Calculations with PBEsol in VASP 6.6.1 are used to find a suitable biaxial strain in its plane for TaS2 (single layer). The target is a maximum zone-centre phonon frequency without LO shift of 395.7 cm⁻¹. The tolerance is 0.4 cm⁻¹. Calculations are restricted to the settings -1.5, -0.75, 0, +0.75 and +1.5 %.

A first calculation is made at 0 %. It returns 393.6 cm⁻¹. The result lies below the target. The direction of change is not yet known. The next run, at −0.75 %, gives 395.9 cm⁻¹. This value lies within the tolerance. The search is complete after two runs.